Calculations with vdW-DF-cx in SIESTA are used to find out which strain along [110] under uniaxial stress brings the volume per atom of MgIn2 (I4/mmm) to 24.144 Å³, to within 0.008 Å³. Calculations can only be carried out at the following settings: 0, +1.5, +3 and +4.5 %.

The first run, at 0 %, gives 24.119 Å³. The current result is too low. From physics it is known that stretching a crystal usually gives it more volume. Following this, the next run used +1.5 % and gave 24.160 Å³. In the end, no setting meets the tolerance. The target of 24.144 Å³ is bracketed by the neighbouring settings 0 % and +1.5 %, of which +1.5 % is closer, giving 24.160 Å³. If the result changes linearly between them, the target would be reached at about +0.9 %.